**The density of crystals of space group R3 that contain oxygen and the choice of a candidate**

Calculations with PET-OMAD-S in UPET 0.3.1, made for one candidate at a time, are to find which of 11 crystals of space group R3 that contain oxygen has a density of 6.93 g/cm³, within 0.10 g/cm³. The search can draw on the mean atomic mass of each candidate, already known and given in the table below.

| candidate | mean atomic mass (u) |
|---|---|
| NaTi2BiO6 | 42.37 |
| ZnHgSn2O6 | 59.94 |
| Li2MoSnO6 | 32.45 |
| AlGa3O6 | 33.21 |
| Na2TaNbO6 | 41.58 |
| MgZnSi2O6 | 24.18 |
| MgCdGe2O6 | 37.80 |
| Al3Ga3WO12 | 35.05 |
| ZnCdSn2O6 | 51.12 |
| MgHf2ZnO6 | 54.27 |
| Sc2AlInO6 | 32.77 |

Previous results for crystals of space group R3 that contain oxygen show mean atomic mass and density rising mostly together, those with a higher mean atomic mass having a higher density. This guides the selection.

1. First, Sc2AlInO6 is calculated. Its density comes out as 4.96 g/cm³.
2. The result is too low. The next candidate therefore has a higher mean atomic mass: ZnCdSn2O6, at 51.12 u, which gives 6.98 g/cm³.

With this result the search is complete after two runs, and this crystal is the one sought.